### Identification of a crystal of prescribed band gap among crystals with the zinc-blende structure

For 9 crystals with the zinc-blende structure, the band gap is computed one by one with rSCAN using VASP, until a value of 1.5 eV within 0.1 eV is found. The calculations were performed on structures previously relaxed at the PBEsol level. Known values of the mean atomic mass are given for all candidates in the following table.

```
candidate	mean atomic mass (u)
GaBi	139.4
ZnO	40.7
ZnSe	72.2
ZnTe	96.5
AlSb	74.4
GaSb	95.7
SiC	20.0
GaN	41.9
BN	12.4
```

For crystals with the zinc-blende structure, a smaller band gap has mostly been found together with a higher mean atomic mass in earlier results, and candidates are chosen on this basis. For ZnSe, the first candidate, a band gap of 1.9 eV is calculated. The value exceeds the target. Next, AlSb is chosen for its higher mean atomic mass (74.4 u), and 1.5 eV is obtained. This crystal is accordingly taken as the one that was looked for, and no further crystals are examined.